**Finding the pressure that gives Pb3SeO6 (Cmcm) a chosen minimum direct gap**

At what pressure does the minimum direct gap of Pb3SeO6 (Cmcm) reach 2.27 eV, to within 0.02 eV? We answer this with calculations using r2SCAN+rVV10 in VASP. The choice is restricted to 0, 1.5, 3 and 6 GPa, since these are the only settings at which a run can be made.

We begin at 0 GPa and obtain 2.40 eV. Starting at an end of the range gave a value that was too high. That leaves a single direction to search in, and the next choice is 3 GPa. It yields 2.16 eV.

A straight line through the last two runs reaches the target at about 1.6 GPa. The nearest setting available is 1.5 GPa, which gives 2.27 eV. This is within the tolerance, and the search ends here after three runs.